**A wanted lattice parameter a sought among crystals with the cubic perovskite structure**

The search concerns 11 crystals with the cubic perovskite structure, of which one with a lattice parameter a of 3.997 Å (within 0.070 Å) is wanted. Each lattice parameter a is calculated separately with PET-OMat-S+D3(BJ) in UPET 0.3.1. The mean atomic mass of each candidate is already known and is listed below.

```
candidate,mean atomic mass (u)
CaTiO3,27.19
KNbO3,36.00
RbMgF3,33.35
CaLiH3,10.01
CsSnI3,126.46
AlBiO3,56.79
RbMnF3,39.48
SrTiO3,36.70
CsGeBr3,89.05
BaLiH3,29.46
CsHgBr3,114.64
```

Earlier results for crystals with the cubic perovskite structure show that a higher mean atomic mass mostly goes with a larger lattice parameter a. This is used to guide the choice.

The search starts with CsGeBr3, giving 5.539 Å. The value lies above the target. The next candidate, CaTiO3, has a lower mean atomic mass (27.19 u) and yields 3.862 Å. Linear estimation from the last two results gives a mean atomic mass of about 32.17 u. The nearest remaining candidate, RbMgF3 (33.35 u), is calculated and gives 4.091 Å. The result exceeds the target, and a candidate with a lower mean atomic mass is therefore chosen, namely BaLiH3 (29.46 u). It yields 3.950 Å. With this result, the search is concluded. This crystal meets the target.